To find a crystal with an ionisation energy of 4.48 eV, within 0.05 eV, among 12 films with (11-20) faces, the candidates are calculated successively with RPBE in SIESTA. The structures used here are those obtained from a previous relaxation with PBEsol. The table below lists the band gap of each candidate, taken from earlier calculations.

```
candidate          crystal structure             film  band gap (eV)
TaCuO3(11-20)                   R-3c           10.3 Å            1.3
Li2AlAuAs2(11-20)                R3m            4.3 Å            1.9
MgGeN2(11-20)                   P3m1            8.0 Å            0.8
Si3Sn(11-20)                     R3m  8.1 Å, H-capped            1.3
GeTe(11-20)                      R3m            6.2 Å            0.5
MgScGaO4(11-20)                  R3m            8.2 Å            3.2
ZnHgSeS(11-20)                  P3m1            6.1 Å            2.0
CdHgTeSe(11-20)                  R3m            6.7 Å            1.3
Ga4InSb5(11-20)                  R3m            4.4 Å            1.1
AlIn2AsP2(11-20)                P3m1            6.1 Å            0.6
LiGaTe2(11-20)                   R3m            4.3 Å            2.4
In4AsP2N(11-20)                  R3m           10.1 Å            0.6
```

Previous results for films with (11-20) faces indicate that the ionisation energy is mostly higher where the band gap is larger. This relation informs the selection. The first candidate is LiGaTe2(11-20), for which the ionisation energy comes out as 5.67 eV. Being too high, this value points to a crystal with a smaller band gap. GeTe(11-20), with 0.5 eV, is calculated next and gives 4.47 eV. This crystal thus satisfies the criterion, and the search ends here.